Screening crystals that contain vanadium for a given mean nearest-neighbour distance

Among 11 crystals that contain vanadium, a crystal with a mean nearest-neighbour distance of 2.789 Å is sought, with a tolerance of 0.030 Å. Each candidate is calculated in turn, using PBEsol in VASP.

For all candidates, the mean atomic mass is known in advance. It is listed in the following table.

| candidate | mean atomic mass (u) |
|---|---|
| V10Si3Ge3 (P-62m) | 50.72 |
| Ti2TaVMo2 (Pmma) | 86.59 |
| Ti2VC3 (I4/mmm) | 30.45 |
| VZn2Ge2 (Imm2) | 65.39 |
| TaVSi2Ge2 (Cm) | 72.22 |
| V2Ge2Te5 (P-3m1) | 98.35 |
| ZrV2 (cubic Laves) | 64.37 |
| ZrTiV2Si4 (Pm) | 44.16 |
| TaVPC (P-6m2) | 68.72 |
| VSbSe4 (Imma) | 81.43 |
| LuVO4 (I4_1/a) | 48.32 |

Among crystals that contain vanadium, a higher mean atomic mass mostly goes with a larger mean nearest-neighbour distance, as earlier results show. The search uses this to choose the next candidate. The first calculation is for VSbSe4. It yields a mean nearest-neighbour distance of 2.517 Å. Since the result is too low, V2Ge2Te5 is chosen next for its higher mean atomic mass of 98.35 u. It yields 2.790 Å. The result meets the target of 2.789 Å within the tolerance. This crystal is the one sought, and the search ends after two runs.